**A target longitudinal speed of sound among crystals that contain indium**

There are 16 candidates, all crystals that contain indium. The goal is a longitudinal speed of sound of 5.003 km/s, with a tolerance of 0.100 km/s. Calculations use HSE06 in the unnamed code, one crystal at a time.

The table lists the mean nearest-neighbour distance for each candidate. The values come from earlier calculations.

| candidate | structure | mean nearest-neighbour distance (Å) |
|---|---|---|
| V2In | I4/mmm | 2.6120 |
| In3BN4 | P-43m | 1.8326 |
| InNi3 | I4/mmm | 2.5729 |
| InAuPd2 | P4/mmm | 2.8359 |
| In2Rh | antifluorite | 2.7359 |
| Ta3In | P4/mmm | 2.8673 |
| InNiCuPd | Pmmm | 2.6621 |
| Al3InSe4 | Pm-3m | 2.7784 |
| InSb2BrO4 | P4/mmm | 2.3170 |
| Y3InO | Pm-3m | 2.5804 |
| InCuSn | half-Heusler | 2.7683 |
| InWO4 | Cmmm | 1.9717 |
| In2Rh | P4/mmm | 2.7393 |
| YInCO | P6_3mc | 2.2175 |
| GaIn4N5 | R-3m | 2.2668 |
| In2Pd | antifluorite | 2.7723 |

Earlier results for crystals that contain indium show a trend. Those with a larger mean nearest-neighbour distance mostly have a lower longitudinal speed of sound. This guides the choice.

InNiCuPd is calculated first. It gives 4.709 km/s. Too low. InNi3, with a smaller mean nearest-neighbour distance of 2.5729 Å, comes next. It yields 4.979 km/s. This crystal fits the requirement. No further candidates are needed.